This search looks for the share of Zr replaced by Ti at which the band gap of ZrO2 (P4_2/nmc) equals 3.446 eV within 0.080 eV. Each run is a PBEsol calculation in Quantum ESPRESSO. In this workflow I am limited to the settings 0, 25, 50, 75 and 100 %.

The first run, at 75 %, gives 2.523 eV.
The value is below the target. With a single run I cannot tell which direction raises it, so I try 50 % next and get 3.194 eV.
The direction was right, but the step fell short, so the next run is at 25 %. It yields 3.428 eV.
The value is within the tolerance, which completes the search in three runs.